Goal: find the biaxial strain in the (0001) plane at which the volume per atom of Ta3NbCo8 (R3m) equals 12.87 Å³ to within 0.04 Å³. Method: PET-OMat-S calculations in UPET. Only the following settings can be used in a run: -1.5, 0, +1.5 and +3 %.

The first setting tried is 0 %, which gives 12.63 Å³. At this point the result is too low. It is known that stretching a crystal usually gives it more volume. Applying this, the next setting is +3 %, and the run gives 13.15 Å³. A linear estimate from the last two runs puts the target near +1.4 %. We use the closest available setting, +1.5 %. It gives 12.89 Å³. No further runs are needed, because this value is within the tolerance. In total, the search took three runs.